## A target surface energy in films with (11-20) faces

Here's the question. We have 14 films with (11-20) faces. Which one has a surface energy of 0.328 J/m², within 0.070 J/m²? We calculate the surface energy with PBEsol in VASP, one candidate at a time. We already know the mean nearest-neighbour distance of each candidate from earlier calculations. Here they are.

| candidate | crystal structure | film | mean nearest-neighbour distance (Å) |
|---|---|---|---|
| AlIn2Sb2P(11-20) | P3m1 | 4.4 Å | 2.5595 |
| ZrWN2(11-20) | P-6m2 | 3.6 Å | 2.0380 |
| NaMoO2(11-20) | R-3m | 5.7 Å | 2.0492 |
| Cu2SeBr(11-20) | R3m | 7.7 Å | 2.2975 |
| LiScS2(11-20) | P-6m2 | 13.0 Å | 2.4649 |
| CoCuPt(11-20) | P3m1 | 6.6 Å | 2.4332 |
| CoNiSi4(11-20) | R-3m | 3.8 Å | 2.2800 |
| AlIn2Sb3(11-20) | P3m1 | 4.5 Å | 2.7103 |
| LaGdO3(11-20) | P3m1 | 7.6 Å | 2.2305 |
| GaInP2(11-20) | P3m1 | 6.0 Å | 2.3800 |
| Ni2Pt2SiGe(11-20) | P3m1 | 3.9 Å | 2.3249 |
| CaMn2Sb2(11-20) | P-3m1 | 4.2 Å | 2.6907 |
| SrMgCuSb2(11-20) | P3m1 | 8.9 Å | 2.7513 |
| NbVCN(11-20) | P3m1 | 7.2 Å | 2.0093 |

We look at earlier results for films with (11-20) faces. Those with a larger mean nearest-neighbour distance mostly show a lower surface energy. So we choose with that in mind. First candidate: NaMoO2(11-20). Result: 0.983 J/m². Above target. Next is LaGdO3(11-20), whose mean nearest-neighbour distance is larger, at 2.2305 Å. We get 1.147 J/m². With LaGdO3(11-20) we drifted away from the target. So there's more to it than the mean nearest-neighbour distance. Let's continue. Since the value lies above the target, we turn to LiScS2(11-20), whose mean nearest-neighbour distance is larger at 2.4649 Å. It gives 0.424 J/m². That's above the target. We go for a larger mean nearest-neighbour distance: AlIn2Sb2P(11-20), with 2.5595 Å. Result: 0.347 J/m². This crystal fits. The search ends here.